Using r2SCAN in VASP 6.6.1, I calculate the minimum direct gap of 17 crystals of space group Imm2 one by one until one comes to 1.64 eV, within 0.09 eV. For each candidate, the formation energy is known from earlier work, and I collect the values in the following table.

```json
[
  {"candidate": "GaInBP3", "formation energy (eV/atom)": -0.16},
  {"candidate": "AlGaCu2O4", "formation energy (eV/atom)": -1.93},
  {"candidate": "BaSrHf2O6", "formation energy (eV/atom)": -3.74},
  {"candidate": "Si4GeSn", "formation energy (eV/atom)": 0.07},
  {"candidate": "Zn2BeTeS2", "formation energy (eV/atom)": -0.79},
  {"candidate": "AlGaTeS2", "formation energy (eV/atom)": -0.87},
  {"candidate": "MgCdHgTe3", "formation energy (eV/atom)": -0.60},
  {"candidate": "Zn5Te2Se2S", "formation energy (eV/atom)": -0.72},
  {"candidate": "GaB2P3", "formation energy (eV/atom)": -0.35},
  {"candidate": "Cd5Se4S", "formation energy (eV/atom)": -0.76},
  {"candidate": "Al3Ga2As4P", "formation energy (eV/atom)": -0.57},
  {"candidate": "Si7Ge3", "formation energy (eV/atom)": 0.01},
  {"candidate": "Cd2SiH2O5", "formation energy (eV/atom)": -1.72},
  {"candidate": "Cd2HgSeS2", "formation energy (eV/atom)": -0.59},
  {"candidate": "AlGa4As4P", "formation energy (eV/atom)": -0.51},
  {"candidate": "Zn3SeS2", "formation energy (eV/atom)": -0.93},
  {"candidate": "Zn2CdS3", "formation energy (eV/atom)": -0.91}
]
```

To pick candidates, I rely on what earlier results show for crystals of space group Imm2: those with a higher formation energy mostly have a smaller minimum direct gap.

I begin the search with GaB2P3 and obtain 1.06 eV. Too low. The next candidate should have a lower formation energy, so I pick AlGaTeS2 (−0.87 eV/atom), which gives 2.51 eV. I draw a straight line through the last two points and read off a formation energy of about −0.56 eV/atom. Among those left, Al3Ga2As4P (−0.57 eV/atom) is nearest, and I get 1.67 eV. It matches the target of 1.64 eV within the tolerance, so this is the crystal I was looking for.